We seek, among 12 films with (100) faces, a crystal whose ionisation energy equals 5.32 eV to within 0.09 eV. Each candidate is computed in turn with MS2 in VASP. Geometry relaxation had been carried out with PBEsol before these calculations. Previously calculated values of the band gap for all candidates are collected in the table that follows.

| candidate | crystal structure | film | band gap (eV) |
|---|---|---|---|
| Bi2Se3(100) | Pnma | 11.7 Å | 1.135 |
| GePbSeS(100) | Pmn2_1 | 8.0 Å | 1.071 |
| Al5As4P(100) | I-4m2 | 8.0 Å | 1.442 |
| In2SeS(100) | Pmn2_1 | 8.1 Å | 1.180 |
| K2HgO2(100) | I4/mmm | 7.8 Å | 1.578 |
| Al3In2As5(100) | Imm2 | 6.2 Å | 0.523 |
| HfO2(100) | P4_2/nmc | 7.1 Å | 4.028 |
| TaNO(100) | C2/m | 18.6 Å | 2.334 |
| ZrO2(100) | – | 8 Å, O at the surface | 3.914 |
| Zr3S2O4(100) | – | 8 Å, S at the surface | 1.704 |
| KLiZnS2(100) | I-4m2 | 3.9 Å | 3.032 |
| AlGa4AsP4(100) | Imm2 | 3.9 Å | 1.990 |

For films with (100) faces, earlier results show that a larger band gap mostly goes with a higher ionisation energy. This trend guides the choice of the next candidate.

We begin with TaNO(100), obtaining 6.93 eV. A smaller band gap is needed, and GePbSeS(100) (1.071 eV) is calculated next, returning 4.78 eV. Following a straight line through the last two results points to a band gap of roughly 1.388 eV. The nearest candidate, Al5As4P(100) with 1.442 eV, gives 5.72 eV. The linear estimate for band gap is about 1.284 eV. Of the remaining candidates, In2SeS(100) (1.180 eV) is nearest and returns 5.55 eV. Next is Bi2Se3(100), whose band gap of 1.135 eV is smaller. Its result is 5.39 eV. With this, the crystal sought is found after five runs.